The task is to find the thickness of a film with (100) faces at which MgGeN2 (Pna2_1) has a surface energy of 1.800 J/m², give or take 0.001 J/m². We use PBEsol in GPAW 26.7.0 and try one setting after another. Only 5.5, 8.2, 11 and 13.7 Å are available as settings for the runs, and any answer must be chosen from among them.

The first run is made at 13.7 Å and gives a value of 1.803 J/m².
Since the first run sat at the edge of the available settings and its value was too high, all remaining candidates lie on one side. Of these, 8.2 Å comes next, and it gives 1.783 J/m².
The target now lies between the results at 8.2 Å and 13.7 Å, so the next run is at 11 Å, which lies between them. It gives 1.800 J/m².
The result lies within the tolerance, which means the search is finished. Reaching 1.800 J/m² took three runs.